I wanted to find out which of 9 crystals that contain indium had a band gap of 0.966 eV, within 0.040 eV. The candidates were calculated one at a time with HSEsol in VASP. The atomic positions and cell shapes came from an earlier relaxation with PBE+D3(BJ). Before the search began, the mean atomic mass of each candidate was known. It is given below.

| candidate | mean atomic mass (u) |
|---|---|
| InCuBr4 (C2/m) | 83 |
| AlGa2InTe4 (P3m1) | 99 |
| GaIn3TeSe3 (Cm) | 97 |
| Ga2In2Se3S (P3m1) | 80 |
| InTe (P6_3/mmc) | 121 |
| InSb3Te3Se3 (Cm) | 110 |
| AlInS3 (Cm) | 48 |
| GaInS2 (P6_3mc) | 62 |
| GaIn3Se3S (P3m1) | 85 |

Earlier results for crystals that contain indium showed that those with a higher mean atomic mass mostly had a smaller band gap, and this was used to guide the choice of candidates.

I started with AlGa2InTe4, which gave 0.744 eV. To bring the value up, a candidate with a lower mean atomic mass was needed. The choice was GaIn3Se3S, at 85 u, and its result was 1.077 eV. Since the result was above the target, I moved to a higher mean atomic mass and took GaIn3TeSe3 (97 u). This gave 0.887 eV. The search was stopped because no untried candidate had a mean atomic mass between 85 u and 97 u, which was the range where the results and the search rule placed the wanted crystal. The nearest value found was 0.887 eV, for GaIn3TeSe3.